Problem: which of 9 point defects in crystals that contain selenium has a change in volume per atom of -6.5 %, within 0.2 %? I calculate the change in volume per atom with PET-OMat-S+D3(BJ) in UPET, one candidate at a time. From earlier calculations, the candidates have the following distances to the site's neighbours.

```
candidate   crystal structure                                                               defect  mean distance to neighbours (Å)
CdSe                 wurtzite                                                             12.5% Be                             2.29
Ga2TeSe                  P3m1                                           Cd-doped, cell of 32 atoms                             2.72
Ga2In2Se3S               P3m1                                                               25% Pb                             2.94
GaInSe2                  P3m1                                                                25% P                             2.35
ZnHgSeS                  P3m1                                           Bi-doped, cell of 36 atoms                             2.79
MoTeSe                    R3m                                            S-doped, cell of 48 atoms                             2.41
W4SeS7                   P3m1                                           As-doped, cell of 36 atoms                             2.56
W2Mo2SeS7                  Cm                                            P-doped, cell of 24 atoms                             2.45
Mo2TeSe2S                P3m1  I-doped, +1.5% biaxial strain in the (0001) plane, cell of 24 atoms                             2.74
```

In earlier results for point defects in crystals that contain selenium, the change in volume per atom is mostly larger when the distance to the site's neighbours is larger. This tells me which candidate to try.

I start with S-doped MoTeSe, whose change in volume per atom comes out as -0.6 %.

Too high. I move to a smaller distance to the site's neighbours and choose CdSe with 12.5% Be (2.29 Å), which gives -6.4 %.

The result is within the tolerance, so this is the crystal I wanted.